Task: find the biaxial strain in the (001) plane at which the strain normal to the plane of ZrHfN2 (C2/m) reaches 0.93 %, within 0.09 %. Calculations use PET-OMAD-S in UPET. No settings other than -1, -0.5, +0.5 and +1 % can be run.

At -0.5 %, the first calculation yields 0.44 %.

The result so far is too low, and a crystal that is stretched in a plane usually gets thinner across it. On that basis the search continues with -1 %, which returns 0.89 %. The search ends here, since the result is close enough to the target. Total: two runs.